A crystal of the required band gap among crystals that contain chlorine

Using rSCAN in GPAW 26.7.0, we calculated the band gap of one candidate at a time, looking among 13 crystals that contain chlorine for a value of 6.20 eV within 0.20 eV. Before these calculations, the crystal structures had been relaxed with PBE.

The known mean atomic mass of each candidate is given below.

| candidate | mean atomic mass (u) |
|---|---|
| Cu3TeS3Cl (R3m) | 56.23 |
| Cs2BrCl (P4mm) | 95.29 |
| CsK3Cl4 (Pm-3m) | 49.00 |
| CuAg2Br2Cl (P3m1) | 79.09 |
| Cs2SnI3Cl3 (Fmm2) | 96.84 |
| Cs2LiLaCl6 (Fm-3m) | 62.44 |
| Li4I3Cl (Pm-3m) | 55.49 |
| NaSnBr2Cl (P4/mmm) | 67.39 |
| LiGaAsCl (I2_12_12_1) | 46.76 |
| CsClO4 (F-43m) | 38.73 |
| Cd2AsCl (P3m1) | 83.80 |
| GaAuAsCl (I2_12_12_1) | 94.27 |
| Na2CuBr2Cl (P3m1) | 50.80 |

Among crystals that contain chlorine, earlier results showed that the band gap was mostly smaller where the mean atomic mass was higher. The search followed this trend. The search started with CsK3Cl4. Its band gap was 5.16 eV. The value lay below the target, so the search moved to a lower mean atomic mass. For CsClO4, with 38.73 u, the calculation gave 6.07 eV. This crystal fell within the tolerance, so the search was complete after two runs.